The biaxial strain in the (001) plane at which the volume per atom of ZnHgTeS (Pmm2) reaches 27.827 Å³, within 0.020 Å³, is sought by calculations with PBE in VASP 6.6.1. The available settings are limited to -0.8, 0, +0.8 and +1.6 %.

The initial calculation is performed at 0 % and yields 27.981 Å³. The value obtained so far is too high. Since stretching a crystal usually gives it more volume, -0.8 % was run next, and 27.814 Å³ was obtained.

This is within the tolerance, and the search ends after two runs. An interpolation between the runs gives about -0.738 % for exactly 27.827 Å³.